# Biaxial strain in the (0001) plane as a control parameter for the mean nearest-neighbour distance of HfZn2GeO6 (R3)

Aim of this experiment: find the biaxial strain in the (0001) plane that brings the mean nearest-neighbour distance of HfZn2GeO6 (R3) to 1.951 Å (tolerance 0.001 Å). Method: PBEsol, as implemented in VASP. Keep in mind that calculations are possible at -0.8, 0, +0.8 and +1.6 % and at no other settings.

The starting point is +1.6 %, with a result of 1.964 Å.

Known from physics: stretching a crystal usually moves its atoms apart. With the current value too high, the search moves to 0 % and obtains 1.951 Å.

That is close enough to the target, and no further run is needed.